The aim is to find the pressure at which Al8C3N4 (R-3m) has a volume per atom of 10.74 Å³, within 0.03 Å³. Each run is a PBEsol calculation in VASP. Runs can only be done at 0, 2.5, 5 and 10 GPa.

The first setting is 0 GPa, and it gives 11.04 Å³. The current result is too high, and pressure lowers the volume per atom. The search therefore continues with 2.5 GPa, which gives 10.89 Å³. Drawing a straight line through the last two results puts the target near 5.0 GPa. The next run is at 5 GPa, the nearest setting available, and gives 10.75 Å³. This result is close enough to the target, so no further run is needed.